## Biaxial strain in the (0001) plane as a means of setting the mean nearest-neighbour distance of In3AsP2 (P3m1)

For In3AsP2 (P3m1), the biaxial strain in the (0001) plane is sought that yields a mean nearest-neighbour distance of 2.555 Å, with a tolerance of 0.001 Å. Answers are obtained from r2SCAN calculations carried out with GPAW. The available runs are restricted to settings of -1.5, -1, -0.5 and 0 %.

The first run, at 0 %, gives 2.567 Å. The current value is too high. As stretching a crystal usually moves its atoms apart, the appropriate next setting is −1 %, for which the calculation returned 2.560 Å. A linear estimate from the last two runs gives about −1.71 %. The nearest setting that can be used is −1.5 %, yielding 2.555 Å. The result agrees with the target of 2.555 Å within the tolerance, which concludes the search.